# Crystals of space group Cm with a prescribed band gap

Among 12 crystals of space group Cm, the one sought has a band gap of 1.6 eV, allowing 0.1 eV. Its band gap is obtained candidate by candidate with rSCAN in GPAW 26.7.0. Structural relaxation preceded these calculations and was done with PBE. Each candidate's mean atomic mass, known beforehand, is given in the following table.

```
candidate,mean atomic mass (u)
MgZn4SnO6,41.71
Cd3Pb3Te3Se2S,127.64
Ti3Mo3Ge5,72.24
Ga3In2As2P3,68.16
Al5BP6,27.63
AlGaAsP,50.65
Cu2AgTeS3Cl,61.77
CaSiGe2S5,41.52
TaNbO5,50.55
Al5GaP6,32.54
Ge7Sn,78.39
AlGa5N6,38.30
```

In earlier results for crystals of space group Cm, crystals whose mean atomic mass is higher mostly had a smaller band gap. The search follows this rule within the family. Starting with Ge7Sn gives 0.0 eV. Since the result falls short of the target, AlGa5N6 follows, its mean atomic mass being lower at 38.30 u. The result is 2.6 eV. On a straight line through the previous two results, the target falls at a mean atomic mass of about 53.72 u. Next is AlGaAsP (50.65 u), giving 1.6 eV. With this result, the crystal sought has been found, and the search stops after three runs.